**How the pressure controls the lattice parameter a of BaCa2Ti3O9 (Cmmm)**

Using SIESTA 5.4.2 and LDA, we look for the pressure at which the calculated lattice parameter a of BaCa2Ti3O9 (Cmmm) equals 5.450 Å, allowing a deviation of 0.002 Å. The set of possible settings is fixed: runs can be made at 0, 1.5, 3, 4.5 and 6 GPa, but not at any other value.

We begin with a run at 0 GPa, which gives 5.468 Å. Our current result is too high, and we know that pressure usually shortens the lattice parameters. This tells us which side of the range to search, and the next run, with 3 GPa, gives 5.443 Å. Fitting a straight line through the last two runs, we expect the target at about 2.2 GPa, so the next run is at 1.5 GPa, the nearest possible setting. It gives 5.455 Å. No available setting meets the target of 5.450 Å. It lies between the results for the neighbouring settings 1.5 GPa and 3 GPa, yet both miss it by more than the tolerance allows. Of these, 1.5 GPa comes closest with 5.455 Å, while linear interpolation between them places the target at roughly 2.1 GPa.